The question addressed here is which of 10 carbon interstitials in crystals that contain nitrogen has a defect formation energy of 3.750 eV, within 0.100 eV. The defect formation energy is calculated for one candidate at a time with PBE in the unnamed plane-wave code.

For each candidate the maximum shift of a host atom is known from prior calculations, as set out below.

| candidate | crystal structure | defect | max. shift of a host atom (Å) |
|---|---|---|---|
| Hf2CN | C2/m | C interstitial, cell of 33 atoms | 1.340 |
| Nb3CN2 | Amm2 | C interstitial, cell of 31 atoms | 0.179 |
| TaMoN2 | P-3m1 | C interstitial, cell of 33 atoms | 0.611 |
| Ta4Co2N | Fd-3m | C interstitial, cell of 29 atoms | 0.091 |
| ZrHf3N4 | Imm2 | C interstitial, cell of 41 atoms | 1.505 |
| Nb5C2N3 | Cm | C interstitial, cell of 31 atoms | 0.152 |
| Zr8CN7 | C2/m | C interstitial, cell of 33 atoms | 0.629 |
| Nb2CN | Imm2 | C interstitial, cell of 33 atoms | 0.156 |
| TaWMoN3 | R3 | C interstitial, cell of 25 atoms | 0.670 |
| ZrHfCN | Pmn2_1 | C interstitial, cell of 33 atoms | 0.349 |

Earlier results for carbon interstitials in crystals that contain nitrogen show that those with a larger maximum shift of a host atom mostly have a higher defect formation energy, and this tendency guides the choice of candidates.

The first candidate is the C interstitial in Ta4Co2N, and its defect formation energy comes out at −0.072 eV.

Since the value falls short of the target, the search turns to a crystal with a larger maximum shift of a host atom, namely the C interstitial in Hf2CN (1.340 Å). The result is 4.596 eV.

This result is too high, so a crystal with a smaller maximum shift of a host atom is taken next: the C interstitial in TaWMoN3, whose maximum shift of a host atom is 0.670 Å. It gives 3.716 eV.

Accordingly, this is the crystal sought, and no further candidates need to be examined.